Using PBEsol in VASP 6.6.1, we search for the strain along [001] under uniaxial stress that gives Ni3Cu3Sn2 (Pm) a density of 9.588 g/cm³, within 0.005 g/cm³. The choice is limited to -1.5, -0.75, 0, +0.75 and +1.5 %, because runs were possible only at these settings.

A first run at 0 % results in 9.615 g/cm³. Up to this point the value was too high. It is known that stretching a crystal usually lowers its density, so the search moved to +1.5 % and obtained 9.568 g/cm³. The last two runs give a linear estimate of about +0.86 %. The nearest setting to this is +0.75 %, where the result is 9.591 g/cm³. The target is reached at +0.75 %, where the value is 9.591 g/cm³. The search took three runs.